Calculations with the unnamed plane-wave code, using r2SCAN, are employed to determine the biaxial strain in the (110) plane at which the density of InSb (zinc blende) equals 5.427 g/cm³ to within 0.010 g/cm³. Calculations are, however, available only at -1, 0, +1 and +2 %, so the answer must be drawn from these settings alone.

At 0 %, the calculation yields 5.577 g/cm³. Because stretching a crystal usually lowers its density, a value that is too high indicates which side of the range to explore. The next run, at +1 %, yields 5.503 g/cm³. A straight line through the last two runs reaches the target at about +2.0 %. The nearest available setting is +2 %, which gives 5.428 g/cm³. This falls within the tolerance, and the search concludes after three runs.